A crystal with a set formation energy among crystals of space group C2

Among 14 crystals of space group C2, one with a formation energy of -2.79 eV/atom, within 0.10 eV/atom, is sought. Each candidate gets a separate PBE calculation in VASP.

For each candidate, the mean nearest-neighbour distance from earlier calculations is as follows:

| candidate | mean nearest-neighbour distance (Å) |
|---|---|
| Zn2GeP2Cl2 | 2.309 |
| Zn2GeP2I2 | 2.444 |
| TeSe5 | 2.451 |
| Ti3Sn3S2O2 | 2.260 |
| Zr6HfGeO16 | 1.999 |
| Nb4AsN3 | 2.279 |
| Hf2GeO6 | 1.840 |
| Zn2GeP2Br2 | 2.376 |
| Ti2SnO6 | 1.836 |
| PdPtF8 | 1.928 |
| Sc6TaNbO14 | 2.026 |
| Ge2Se3S | 2.330 |
| Al7As4P3 | 2.414 |
| Sc3GaIn2N6 | 2.226 |

Among crystals of space group C2, earlier results link a larger mean nearest-neighbour distance to a higher formation energy in most cases. The search uses this.

The first run, on Zn2GeP2Cl2, yields -0.31 eV/atom.

This is too high, so the next candidate has a smaller mean nearest-neighbour distance: Hf2GeO6, at 1.840 Å. It gives -2.75 eV/atom.

That matches the target of -2.79 eV/atom, so this is the crystal sought. The search ends after two runs.